At which biaxial strain in the (11-20) plane does the minimum optical phonon frequency of Al2SbP (R3m) reach 61.78 cm⁻¹, within 0.40 cm⁻¹? We answer this with calculations using PET-OMAD-S in UPET. The available settings are -2.4, -1.6, -0.8 and 0 %. Values between them cannot be run.

We start at 0 %. The result is 69.41 cm⁻¹. The result of the first run, made at the edge of the range of settings, was above the target. This leaves settings on one side only. Of these, −0.8 % is run next, with the result 66.74 cm⁻¹.

A linear estimate from the last two runs puts the target near −2.29 %. We use the closest available setting, −2.4 %. It gives 60.91 cm⁻¹. The target lies between the results at −2.4 % and −0.8 %. So the next run is at −1.6 %, which lies between them. It gives 62.93 cm⁻¹. The search ends without a match. The target of 61.78 cm⁻¹ lies between the results for the neighbouring settings −2.4 % and −1.6 %, but neither result is within the tolerance. The closer of the two is −2.4 %, with 60.91 cm⁻¹. A straight line between the two results reaches the target at about −2.06 %.